## Density of InSb (wurtzite) as a function of strain along [1-100] under uniaxial stress

The question is at which strain along [1-100] under uniaxial stress the density of InSb (wurtzite) reaches 5.531 g/cm³, within 0.004 g/cm³. We answer it with r2SCAN calculations in VASP 6.6.1. Keep in mind that the calculations are available at -1.5, -0.75, 0, +0.75 and +1.5 % and at no other settings.

Run 1 is at 0 % and yields 5.574 g/cm³. The current value is too high, and stretching a crystal usually lowers its density. This points to +0.75 % as the next setting. The run gives 5.552 g/cm³.

Drawing a straight line through the last two results, the target falls at about +1.47 %. The nearest setting we can use is +1.5 %. It gives 5.529 g/cm³. That meets the target within the tolerance, which ends the search after three runs.